For Nb2P5 (Pnma), the biaxial strain in the (001) plane is varied until the mean nearest-neighbour distance comes to 2.410 Å within 0.001 Å. Method: PBE, program: GPAW. No settings other than -1, -0.5, 0, +0.5 and +1 % can be run.

The search begins at -0.5 %, which gives 2.406 Å.

Because stretching a crystal usually moves its atoms apart, and the value obtained so far is too low, the search was moved to 0 %. This run gave 2.410 Å.

The value is within the tolerance, and the search was stopped here, after two runs.